LiInO2 (I4_1/amd): pressure required for a target minimum optical phonon frequency

At which pressure does the minimum optical phonon frequency of LiInO2 (I4_1/amd) come to 145.38 cm⁻¹, within 0.90 cm⁻¹? This is determined with PBEsol in VASP 6.6.1. Computations were restricted to 0, 5, 10 and 20 GPa.

At 0 GPa, the first run yields 125.73 cm⁻¹. The value from the first run, made at an extreme setting, is below the target. The search therefore moves to the settings on one side, starting with 10 GPa, which gives 145.48 cm⁻¹.

The target of 145.38 cm⁻¹ is thus met within tolerance, after two runs. Between the runs, interpolation gives about 9.95 GPa for exactly 145.38 cm⁻¹.